### Screening crystals that contain titanium for a chosen density

In this exercise, the density of 12 crystals that contain titanium is calculated candidate by candidate with MACE-MPA-0+D3(BJ) in MACE 0.3.16, until one is found at 4.22 g/cm³ within 0.10 g/cm³.

The table below gives the mean atomic mass of every candidate, which is known beforehand.

```
candidate                  mean atomic mass (u)
BaTi2PbO6 (Fm-3m)                          53.6
Zr2HfTiS4O4 (C2)                           50.1
BaTiO3 (R3m)                               46.6
Ti2GeO6 (C222)                             29.4
Sr2TiSnO6 (I4/m)                           43.8
Ca2TiSnO6 (P4mm)                           34.3
SrSc2TiO6 (Imm2)                           32.1
KHfTiBiO6 (F-43m)                          57.0
SrCaTi2O6 (P4mm)                           31.9
Zr2HfTiS6O2 (C2)                           52.8
BaTiO3 (cubic perovskite)                  46.6
HfTi2GeO8 (Imm2)                           39.6
```

For crystals that contain titanium, earlier results indicate that the density is mostly higher where the mean atomic mass is higher. The choice of candidate is guided accordingly.

We begin with BaTi2PbO6, for which the calculation gives 7.07 g/cm³.

This is too high, so a crystal with a lower mean atomic mass is taken next: Ca2TiSnO6, with a mean atomic mass of 34.3 u. It gives 4.52 g/cm³.

Since the value is too high, the next candidate should have a lower mean atomic mass. We choose SrSc2TiO6 (32.1 u), which gives 4.28 g/cm³.

This crystal is therefore the one sought, and the search ends here.